At what biaxial strain in the (0001) plane does Ga4TeSe2S (P3m1) reach a minimum direct gap of 0.982 eV, within 0.004 eV? Calculations with r2SCAN in GPAW 26.7.0 can answer that, as follows. All structures used here come from an earlier relaxation with PBE+D3(BJ). Only the following settings can be run: -4.5, -3, -1.5 and 0 %.

I started at -1.5 %, which gives 1.005 eV.

The value is above the target. With only one point the direction is unknown, so I tried -3 % next, which gives 0.981 eV.

That is within tolerance of the target, so the search stops here.

Interpolated between the calculated points, the setting for exactly 0.982 eV is roughly -2.94 %.